There are 11 sheets that contain vanadium to choose from. The aim is a work function of 5.484 eV, within 0.040 eV. Candidates are calculated one after the other with PBE in SIESTA. For each candidate, the mean nearest-neighbour distance has already been calculated. We collect these values here.

<table>
<tr><th>candidate</th><th>mean nearest-neighbour distance (Å)</th></tr>
<tr><td>HfVSe4</td><td>2.598</td></tr>
<tr><td>VS2</td><td>2.381</td></tr>
<tr><td>VTe2</td><td>2.747</td></tr>
<tr><td>HfVSe2S2</td><td>2.487</td></tr>
<tr><td>V2NiS5</td><td>2.281</td></tr>
<tr><td>ZrVSe2S2</td><td>2.490</td></tr>
<tr><td>HfVS4</td><td>2.443</td></tr>
<tr><td>VSnSe2S2</td><td>2.508</td></tr>
<tr><td>TiVO4</td><td>1.955</td></tr>
<tr><td>VSnS4</td><td>2.444</td></tr>
<tr><td>HfVTe4</td><td>2.811</td></tr>
</table>

The choice is guided by a trend. For sheets that contain vanadium, those with a larger mean nearest-neighbour distance mostly show a smaller work function.

The starting candidate is VSnSe2S2. The value obtained is 5.818 eV.

Too high. We move to a larger mean nearest-neighbour distance and select VTe2, with 2.747 Å. There the value is 4.806 eV.

A straight line through the last two results puts the target at a mean nearest-neighbour distance of about 2.587 Å. Of the remaining candidates, HfVSe4 comes nearest, at 2.598 Å. It gives 5.623 eV.

This search closes without a result after three runs. Its guiding rule and the values found so far point to a mean nearest-neighbour distance above 2.598 Å and below 2.747 Å. No candidate left untried lies in that window. The best approach was 5.623 eV, for HfVSe4.